Selecting from crystals that contain bismuth by effective electron mass

Target: an effective electron mass of 1.034 mₑ, within 0.050 mₑ. Candidates: 14 crystals that contain bismuth. Method: PBE in VASP, one candidate per run. For each candidate, the band gap is known from earlier calculations. The values are as follows.

```
candidate   structure  band gap (eV)
Sr2Bi2O5       P2_1/c           2.21
NaSr3BiO6        R-3c           1.76
Na2BiSbSe4       Imma           0.99
Li2BiAsF12        P-1           2.78
LiBiTe2           R3m           0.72
AlBBi2O6       P4/mmm           0.73
AgBiI4           Imma           0.99
KZr2BiO6         Amm2           3.38
LuAl2BiO6      P4/mmm           2.79
RbLiBi2O4          C2           2.25
Na2BiSbO4          C2           1.20
YScAlBiO6          R3           2.65
NaBiSO         I4_1md           0.50
Ca8BiSb3O2       Amm2           0.91
```

Earlier results for crystals that contain bismuth show that a larger band gap mostly goes with a larger effective electron mass. This guides the choice.

The search begins with NaSr3BiO6, which gives 0.448 mₑ.

Since this is too low, a crystal with a larger band gap is taken next: LuAl2BiO6, with a band gap of 2.79 eV, which gives 0.417 mₑ.

The value for LuAl2BiO6 moved away from the target. Thus band gap is not the only factor. We go on. Since the value is too low, we try KZr2BiO6. Its band gap of 3.38 eV is larger. The result is 1.066 mₑ.

This crystal is the one sought, and the search stops.